Task: among 12 crystals of space group Cm, find one with a formation energy of -2.126 eV/atom ± 0.100 eV/atom. Each candidate is calculated separately with SevenNet-0 in SevenNet 0.13.0.

For every candidate, the volume per atom is already available from previous calculations and is listed below.

```json
[
  {"candidate": "Sc2SiGeO7", "volume per atom (Å³)": 12.3},
  {"candidate": "Al4GaB3P8", "volume per atom (Å³)": 17.2},
  {"candidate": "YSc4AlInN7", "volume per atom (Å³)": 11.8},
  {"candidate": "Sc3AlO6", "volume per atom (Å³)": 11.5},
  {"candidate": "Al4Sb3As", "volume per atom (Å³)": 28.3},
  {"candidate": "AlGa2InAs4", "volume per atom (Å³)": 25.2},
  {"candidate": "RbLaZrHfO6", "volume per atom (Å³)": 14.6},
  {"candidate": "LaSc5Al2O12", "volume per atom (Å³)": 11.9},
  {"candidate": "Al3InSn2O8", "volume per atom (Å³)": 13.9},
  {"candidate": "Al4SbAs2P", "volume per atom (Å³)": 24.1},
  {"candidate": "CoNiCuRh", "volume per atom (Å³)": 12.1},
  {"candidate": "MgSn4Se2S3", "volume per atom (Å³)": 25.1}
]
```

In earlier results for crystals of space group Cm, volumes per atom and formation energies mostly rise together: a larger volume per atom, a higher formation energy. The selection follows this trend. First run: Al4SbAs2P, giving -0.432 eV/atom. The result is above the target. We move to a smaller volume per atom and take Al4GaB3P8 (17.2 Å³), which gives -0.290 eV/atom. The result for Al4GaB3P8 moved away from the target, against the rule of thumb, so the volume per atom is not all that matters. Since that is too high, Sc3AlO6, with a smaller volume per atom of 11.5 Å³, is next. Result: -3.346 eV/atom. A straight line through the last two results gives a target volume per atom of about 13.8 Å³. Al3InSn2O8, at 13.9 Å³, is the closest one left and yields -2.161 eV/atom. The crystal fits the target -2.126 eV/atom. The search is finished.